**Finding the biaxial strain in the (001) plane that gives WO3 (ReO3 type) a set volume per atom**

The biaxial strain in the (001) plane is sought at which the volume per atom of WO3 (ReO3 type) comes to 14.343 Å³ (tolerance 0.030 Å³). Method: PET-OMat-S in UPET 0.3.1. Runs are possible only at 0, +0.8, +1.6 and +2.4 %.

A first run at +0.8 % yields 14.564 Å³. Stretching a crystal usually gives it more volume. With the value too high, the search moves to 0 %, which gives 14.347 Å³. This matches 14.343 Å³ within the tolerance. The search ends after two runs.